The lattice parameter c of GaSe (R3m) depends on the share of Se replaced by S. We look for the setting that gives 8.316 Å, within 0.010 Å. Each run uses r2SCAN+D3(BJ) in the unnamed code. Our data set gives results at 0, 25, 50, 75 and 100 % only.

The first run, at 50 %, gives 8.227 Å. This is below the target. We do not yet know the direction, so a second run at 100 % follows. It yields 8.026 Å. Fit a straight line to the last two points. It predicts the target at about 28 %. At 25 %, the nearest setting, we obtain 8.261 Å. A straight line through the last two runs reaches the target at about 7 %. The nearest available setting is 0 %. It gives 8.322 Å. This meets the target of 8.316 Å. The search ends.